Our aim is a minimum direct gap of 2.404 eV for AlCuO2 (P6_3/mmc), within 0.010 eV. The setting to vary is the thickness of a film with (10-10) faces, and each run is an r2SCAN+D3(BJ) calculation in the unnamed plane-wave code. Runs can be done at 4.9, 7.4, 9.9 and 12.3 Å, but not at any setting in between or beyond.

We start at 12.3 Å and get 2.372 eV.
The value from the first run, taken at one end of the settings, is too low. Settings on one side are all that is left to try. Next comes 9.9 Å, giving 2.409 eV.
That is close enough to the target of 2.404 eV, so the search ends after two runs.